# Biaxial strain in the (001) plane as a control on the strain normal to the plane of GaIn2As3 (I-4m2)

Which biaxial strain in the (001) plane gives GaIn2As3 (I-4m2) a strain normal to the plane of 3.1 %, within 0.3 %? We answer this with PBEsol calculations in VASP. The answer has to come from a fixed set of settings, because runs are possible only at -3, -1.5, +1.5 and +3 %.

A first calculation at +1.5 % gives −1.6 %. The last value is too low, and a crystal that is stretched in a plane usually gets thinner across it. So we step to −1.5 %, where the calculation returns 1.5 %. The last two runs, joined by a straight line, put the target at about −3.0 %. We take −3 % as the nearest setting and find 3.1 %. The result matches 3.1 % within the tolerance, which ends the search.